Using UPET with PET-OMat-S, we look for the biaxial strain in the (001) plane at which the mean nearest-neighbour distance of MgRuSn4 (I4/mcm) comes to 2.8649 Å, to within 0.0020 Å. At settings other than -2.4, -1.2, 0, +1.2 and +2.4 %, no runs can be done.

First run: -2.4 %, giving 2.8449 Å. Next is -1.2 %, chosen because stretching a crystal usually moves its atoms apart and the value so far is too low. It gives 2.8582 Å. Not yet far enough. At +1.2 %, further along, the value is 2.8744 Å. Drawing a straight line through the last two points puts the target near -0.2 %, so 0 % comes next and gives 2.8656 Å. The target of 2.8649 Å is met within the tolerance, and the search is complete after four runs.